## Finding a wanted Young's modulus among crystals that contain thallium

Using UPET with PET-MAD-S 1.6+D3(BJ), we go through 9 crystals that contain thallium, one at a time, to find a Young's modulus of 230 GPa within 2 GPa. Earlier calculations give the mean nearest-neighbour distance of each candidate, listed below.

| candidate | structure | mean nearest-neighbour distance (Å) |
|---|---|---|
| Ga4Tl4Se7S | Pm | 2.5102 |
| GaTlTeSe | P-6m2 | 2.6280 |
| AlGa3TlSb5 | R3m | 2.6672 |
| AlGa3TlAs5 | R3m | 2.4662 |
| Tl2Pt4Bi3I3 | Cm | 2.7478 |
| GaTlGe2Te2 | R3m | 2.5966 |
| AlGa3TlN5 | R3m | 1.9446 |
| AlTlAsP | P3m1 | 2.4889 |
| AlGa2Tl3Se3S3 | Cm | 2.5077 |

We let earlier results for crystals that contain thallium guide the choice. In those, the ones with a larger mean nearest-neighbour distance mostly have a lower Young's modulus. For AlTlAsP, the first candidate, we obtain 75 GPa. With the result below the target, the next choice is AlGa3TlN5, which has a smaller mean nearest-neighbour distance of 1.9446 Å. Its result is 229 GPa. That meets the target of 230 GPa, and this crystal is the one we were after.